### Determination of the biaxial strain in the (001) plane giving a set density for Ca3La3Sn2 (Pmmm)

The biaxial strain in the (001) plane is sought at which the density of Ca3La3Sn2 (Pmmm) comes to 5.481 g/cm³, within 0.020 g/cm³. The density is calculated with PBEsol in VASP 6.6.1. Given: calculations can be carried out at -4.5, -3, -1.5 and 0 % and at no intermediate or further setting.

The first run is at 0 % and gives 5.251 g/cm³.

It is known that stretching a crystal usually lowers its density. With the value too low, the search moves to −3 %, which gives 5.469 g/cm³. The result lies within the tolerance around the target 5.481 g/cm³. The search stops after two runs.